Using PET-MAD-S 1.6 in UPET 0.3.1, we searched for the biaxial strain in the (100) plane at which Sn3TeSe2 (I4/mmm) has a mean nearest-neighbour distance of 2.993 Å, within 0.004 Å. Only -2, -1, 0, +1 and +2 % are available as settings for the runs.

Starting at 0 %, we obtain 3.018 Å. It is known that stretching a crystal usually moves its atoms apart. The result so far was too high, so the next setting was -1 %. This gave 2.994 Å. This meets the target within the tolerance. The search required two runs.